Which of 9 films that contain barium has a density of states near the Fermi level of 0.532 states/eV per atom, within 0.020 states/eV per atom? Calculations with PBE in Quantum ESPRESSO are run for one candidate at a time. Earlier calculations give the mean nearest-neighbour distance of each candidate. The values are listed below.

```
candidate          crystal structure                     film  mean nearest-neighbour distance (Å)
BaZrO2(11-20)                    R3m                    7.5 Å                                 2.13
BaAgRhAs2(100)                 I-4m2                    8.9 Å                                 2.65
Ba2InBi(110)                    Amm2                    3.6 Å                                 3.29
BaYAs(100)                    I4/mmm                    8.9 Å                                 3.09
Ba2Ca3Si10(11-20)                  –  10 Å, Ba at the surface                                 2.62
BaMn2As2(101)                 I4/mmm                    3.7 Å                                 2.55
BaHfZn2(110)                  P4/mmm                    7.5 Å                                 2.95
Ba2Ca3N10(100)                     –   9 Å, Ba at the surface                                 1.61
BaSi(100)                       Cmcm                   10.1 Å                                 2.89
```

For films that contain barium, those with a larger mean nearest-neighbour distance have mostly shown a higher density of states near the Fermi level in earlier results. The choice of the next candidate follows this pattern.

1. The calculation begins with BaAgRhAs2(100) and yields 0.489 states/eV per atom.
2. The target lies above this value. The next crystal should have a larger mean nearest-neighbour distance, and BaHfZn2(110), at 2.95 Å, is chosen. Its result is 1.011 states/eV per atom.
3. The result is above the target. Moving to a smaller mean nearest-neighbour distance leads to BaSi(100), whose mean nearest-neighbour distance is 2.89 Å. The calculation gives 0.719 states/eV per atom.

The search ends without a match. The results so far and the rule that guided the search put the mean nearest-neighbour distance of the wanted crystal between 2.65 Å and 2.89 Å. None of the untried candidates falls in that range. The closest result was that of BaAgRhAs2(100), at 0.489 states/eV per atom.